### Setting the mean nearest-neighbour distance of ZnS (wurtzite): a search over share of S replaced by Se

At which share of S replaced by Se does the mean nearest-neighbour distance of ZnS (wurtzite) reach 2.3203 Å, within 0.0030 Å? This is answered with r2SCAN+D3(BJ) calculations in the unnamed plane-wave code. Runs are available only at 0, 16.7, 50, 83.3 and 100 %.

Starting at 83.3 %, the calculation gives 2.3909 Å.

Too high. With one run the direction is unknown, so a second run is made at 100 %: 2.4396 Å.

A straight line through the last two runs reaches the target at about 59 %. The nearest available setting, 50 %, gives 2.3510 Å.

By a linear estimate the target lies at about 33 %. The next run is at the nearest available setting, 16.7 %: 2.3302 Å.

From a straight line through the two latest results, the target is expected near 1 %. At 0 %, the nearest setting available, the result is 2.3217 Å.

The result lies within tolerance. Total: five runs.